For CdGeH2O4 (Pm), the biaxial strain in the (001) plane is sought at which the in-plane stress comes to 2.2 GPa, with a tolerance of 0.2 GPa. Each run is a PBEsol calculation in VASP. Calculations are available only at -1, -0.5, +0.5 and +1 %.

A first calculation at +0.5 % yields 1.1 GPa.

So far the value is too low. It is known that more stretching needs more tensile stress. The next run accordingly used +1 % and obtained 2.2 GPa.

This lies within the tolerance, and the search ends after two runs.